## A target effective hole mass among crystals of three elements

Calculations with r2SCAN+D3(BJ), run in VASP, are used here to find which of 8 crystals of three elements has an effective hole mass of 0.28 mₑ, within a tolerance of 0.03 mₑ, testing one candidate at a time. The atomic positions and cell shapes come from an earlier relaxation with PBEsol, a different method from the one used for the values themselves.

The starting point is the minimum direct gap of each candidate, which earlier calculations have already supplied:

```
candidate	structure	minimum direct gap (eV)
Al3AsP2	P3m1	2.900
MgZnSe2	R3m	2.261
Ge5PbC6	P3m1	1.284
CdPbTe2	P3m1	1.716
RbPb2I5	I4/mcm	2.276
Li4SiO4	Cmcm	6.145
GaAlSb2	Pmc2_1	0.813
AlIn4Sb5	R3m	0.407
```

In earlier results for crystals of three elements, the minimum direct gap and the effective hole mass have mostly risen together, so that a larger minimum direct gap meant a larger effective hole mass. The search follows this trend.

1. First in line is Li4SiO4, with a result of 2.67 mₑ.
2. The last result lies above the target, which calls for a smaller minimum direct gap. The candidate GaAlSb2, at 0.813 eV, yields 0.16 mₑ.
3. Following a straight line through the latest pair of results gives a minimum direct gap of about 1.068 eV. At 1.284 eV, Ge5PbC6 is the closest candidate left, and it gives 0.46 mₑ.

No crystal turns up at the end of this search. What the calculations have shown, combined with the rule used to pick candidates, is that the right minimum direct gap should fall between 0.813 eV and 1.284 eV. None of the candidates still untested has a value in that interval. Among the three runs carried out, GaAlSb2 came nearest, at 0.16 mₑ.